Locating a prescribed Fermi velocity within crystals that contain molybdenum

This search runs through 11 crystals that contain molybdenum one at a time, calculating the Fermi velocity with LDA in Quantum ESPRESSO, until one gives 7.219 ×10⁵ m/s within 0.100 ×10⁵ m/s. The crystal structures were relaxed beforehand with PBE. The candidates and their known mean atomic masses:

| candidate | mean atomic mass (u) |
|---|---|
| TaMoC2 (P4/mmm) | 75.23 |
| TaMo2 (Fmmm) | 124.28 |
| NbMoCN (R3m) | 53.72 |
| MoC (WC type) | 53.98 |
| WMoN2 (P-3m1) | 76.95 |
| MnMoP2 (P-3m1) | 53.21 |
| NbMo2 (Fmmm) | 94.94 |
| Mo2N (R-3m) | 68.64 |
| MoSiGe (I4mm) | 65.55 |
| MoN (WC type) | 54.98 |
| W2Mo (Fmmm) | 154.54 |

Previous results on crystals that contain molybdenum indicate that the Fermi velocity is mostly higher when the mean atomic mass is higher. This trend directs the search. First, MnMoP2 is calculated. Result: 3.660 ×10⁵ m/s. Since the value is below the target, the search moves to a higher mean atomic mass. TaMo2, at 124.28 u, yields 7.359 ×10⁵ m/s. This is too high, so the next candidate has a lower mean atomic mass: NbMo2, with 94.94 u. It gives 7.577 ×10⁵ m/s. Contrary to the rule of thumb, NbMo2 lies further from the target. Factors other than the mean atomic mass play a part. The search goes on. Since the value is above the target, the search moves to a lower mean atomic mass. WMoN2, at 76.95 u, yields 7.224 ×10⁵ m/s. This matches 7.219 ×10⁵ m/s within the tolerance. The search ends here.